## A target band gap among crystals of three elements

Using PBEsol in VASP 6.6.1, we calculate the band gap of 10 crystals of three elements one by one until a value of 2.11 eV, within 0.10 eV, turns up.

We start from the volume per atom of each candidate, known from earlier calculations:

| candidate | volume per atom (Å³) |
|---|---|
| SrZrO3 (cubic perovskite) | 14.11 |
| Al3InN4 (Pm) | 11.61 |
| Ba2BiSb2 (Immm) | 35.80 |
| ScCoC (P4_2/mmc) | 13.04 |
| HgPbBr6 (Fm-3m) | 41.56 |
| Mg2ZnO3 (P-3m1) | 9.46 |
| Y2AlN3 (Cmc2_1) | 14.57 |
| Sr2BiSb2 (Immm) | 32.41 |
| NaHF2 (C2/m) | 11.97 |
| ZnCd7S8 (P3m1) | 24.13 |

Among crystals of three elements, a larger volume per atom has mostly gone with a smaller band gap in earlier results, and this guides which candidate we try. The first candidate is HgPbBr6, with a band gap of 0.00 eV. Because the result is too low, Sr2BiSb2 is calculated next. Its volume per atom of 32.41 Å³ is smaller, and it yields 0.00 eV. The result is below the target, which points to a crystal with a smaller volume per atom. For ZnCd7S8, with a volume per atom of 24.13 Å³, the value obtained is 1.13 eV. The linear estimate from the last two results points to a volume per atom near 16.95 Å³. The nearest remaining crystal is Y2AlN3 (14.57 Å³), which gives 1.59 eV. That's too low, so next is a crystal with a smaller volume per atom: Al3InN4, at 11.61 Å³. It gives 2.08 eV. This crystal meets the target, and the search ends after five runs.